Selection from silicon-doped crystals by maximum gap near the Fermi level

Among 11 silicon-doped crystals, one with a maximum gap near the Fermi level of 0.511 eV, within 0.070 eV, was to be found. Candidates were calculated one at a time with r2SCAN in the unnamed code.

For each candidate the distance to the site's neighbours was known beforehand from earlier calculations, as shown in the following table.

```
candidate   crystal structure                      defect  mean distance to neighbours (Å)
BeSnAs2                 I-42d  Si-doped, cell of 32 atoms                             2.41
ScTaO4                   P2/c  Si-doped, cell of 24 atoms                             2.27
AlGa5As3P3                 Pm  Si-doped, cell of 24 atoms                             2.40
SrN6                     Fddd  Si-doped, cell of 42 atoms                             1.65
Cu2ZnSnS4               I-42m  Si-doped, cell of 32 atoms                             2.17
ZnAg2GeTe4                I-4  Si-doped, cell of 32 atoms                             2.55
Ga4Sb2AsP                  Pm  Si-doped, cell of 32 atoms                             2.40
AlIn5As6                   Cm  Si-doped, cell of 24 atoms                             2.55
BaLaAlS4               P2_1/m  Si-doped, cell of 28 atoms                             2.12
Sc3Ga2InN6                 Cm  Si-doped, cell of 24 atoms                             2.02
Na7Al3O8                  P-1  Si-doped, cell of 36 atoms                             1.65
```

For silicon-doped crystals, a larger distance to the site's neighbours has been found in earlier results to go mostly with a smaller maximum gap near the Fermi level. The choice was guided by this. The search was started with Si-doped ScTaO4, which gave 1.780 eV. The result exceeded the target, and Si-doped ZnAg2GeTe4, whose distance to the site's neighbours was 2.55 Å, was chosen for its larger distance to the site's neighbours. It gave 0.528 eV. The target of 0.511 eV is met within the tolerance, so this crystal is the one that was sought.